We look for the pressure that gives MnFe3CoNi3 (Pmm2) a maximum atomic spin moment of 3.38 μB, to within 0.01 μB, using r2SCAN in the unnamed code. We can run the calculations only at 0, 3, 6 and 9 GPa.

We begin with 0 GPa, which yields 3.45 μB. At the extreme setting tried first, the value is too high, so only one direction is open. The next run takes 3 GPa and returns 3.41 μB. From the last two runs a straight line gives roughly 5.3 GPa. We take 6 GPa as the nearest setting. Result: 3.38 μB. That is within the tolerance. The search takes three runs in total.